## Pressure as a control of the density in BaMgSe2 (R-3m)

The aim is the pressure that brings the density of BaMgSe2 (R-3m) to 5.2 g/cm³ within 0.1 g/cm³. The calculations use MACE-MPA-0 in MACE. Calculations are available only at 0, 2, 4 and 6 GPa.

A first run at 0 GPa returns 4.7 g/cm³. It is known that pressure raises the density. As the result was too low, the search moved to 2 GPa and obtained 4.9 g/cm³. The last step went the right way, yet not far enough. A further run at 4 GPa gives 5.0 g/cm³. Since the last step approached the target without reaching it, we go further, to 6 GPa, and obtain 5.2 g/cm³. The target of 5.2 g/cm³ is thus met within the tolerance, and the search stops here.